Here the strain along [001] under uniaxial stress serves as the setting to be tuned. The goal is a uniaxial stress of -2.7 GPa for TiVCo2Si2 (Pmc2_1), within 0.6 GPa, as calculated with PBE in VASP. Each calculation must use one of the settings -2.4, -1.2, +1.2 and +2.4 %. Settings outside this list are not available.

A first calculation is made at +2.4 %. It yields 5.3 GPa. The value obtained so far was too high. It is known that more stretching needs more tensile stress. The next run therefore used -1.2 %, on the side this points to. It gave -2.8 GPa. The result meets the target of -2.7 GPa within the tolerance. No further run is needed, and the search ends after two runs. Between the runs, the value -2.7 GPa is crossed at about -1.16 %, according to interpolation.